### Finding the biaxial strain in the (110) plane that gives Sr2HfTiO6 (I4/m) a chosen minimum direct gap

At what biaxial strain in the (110) plane does the minimum direct gap of Sr2HfTiO6 (I4/m) reach 2.685 eV, to within 0.007 eV? We answer this with PBEsol calculations in GPAW. Since calculations could be done at 0, +0.8, +1.6 and +2.4 % only, the question must be answered among these values.

The search opens with a run at 0 %, which gives 2.774 eV. Starting from the end of the range gave a value that was too high. That leaves settings on one side only. With +0.8 % the result is 2.730 eV.

A straight line through the last two runs reaches the target at about +1.62 %. The nearest available setting is +1.6 %, which gives 2.683 eV. This lies within the tolerance, so 2.685 eV counts as reached after three runs in total.